Task: find the biaxial strain in the (001) plane that brings the density of GaIn2As2P (P-4m2) to 5.186 g/cm³. The result may deviate by 0.007 g/cm³. We compute with PET-MAD-S 1.6+D3(BJ) in UPET 0.3.1. The available settings are -1, 0, +1 and +2 %. No others can be used.

We start at 0 %. The result is 5.278 g/cm³. The value so far is too high. We know that stretching a crystal usually lowers its density. The next setting is therefore +1 %. It gives 5.232 g/cm³. From the last two runs, a straight line gives about +2.0 %. We take +2 %, the nearest setting. It returns 5.186 g/cm³. That lies within the tolerance. The search took three runs.